The question here was which of the 10 crystals of space group I-4 reaches an effective electron mass of 0.341 mₑ to within 0.070 mₑ. I used r2SCAN in the unnamed plane-wave code and calculated the candidates one after the other.

For each candidate, the minimum direct gap is known from earlier calculations, as shown in the following table.

```
candidate	minimum direct gap (eV)
GaInCdTe4	1.5
AlGaS5	2.4
GaAgSnS4	2.0
Al2CuAuS4	1.7
Zn4SiGeO8	3.1
Sc2TaNbO8	4.2
ZnBeGe2N4	2.9
ZnCuAgSiTe4	0.4
CsSb4F13	5.5
LiIn2AgS4	1.7
```

My choice was guided by a trend in earlier results for crystals of space group I-4: those with a larger minimum direct gap mostly also have a larger effective electron mass. For Al2CuAuS4, the first candidate, I got an effective electron mass of 0.219 mₑ. Because the result was too low, I looked for a larger minimum direct gap and chose GaAgSnS4 at 2.0 eV. I got 0.253 mₑ. Since the result was below the target, I moved to a larger minimum direct gap and tried ZnBeGe2N4 (2.9 eV), which gave 0.259 mₑ. The value was too low. I therefore picked Zn4SiGeO8, with a larger minimum direct gap of 3.1 eV, and got 0.317 mₑ. This crystal matches the target of 0.341 mₑ within the tolerance, which ended my search.